The share of Pd replaced by Au at which Pd (fcc) attains a prescribed Grüneisen parameter

The Grüneisen parameter of Pd (fcc) is to be brought to 3.180, within 0.050, by choosing the share of Pd replaced by Au. Calculations use PBEsol in Quantum ESPRESSO 7.5. Only the settings 0, 25, 50, 75 and 100 % are available for calculation.

Starting at 25 %, the result is 2.328. The result is below the target. A second run at 0 % is needed to find the direction. It gives 2.233. The value moved further from the target. The next run is therefore at 50 %, on the other side. It yields 2.507. The target has not yet been reached in this direction. The next run is at 75 % and gives 2.780. The change was in the right direction but too small. A run further on, at 100 %, gives 3.159. This is within the tolerance. The search is complete.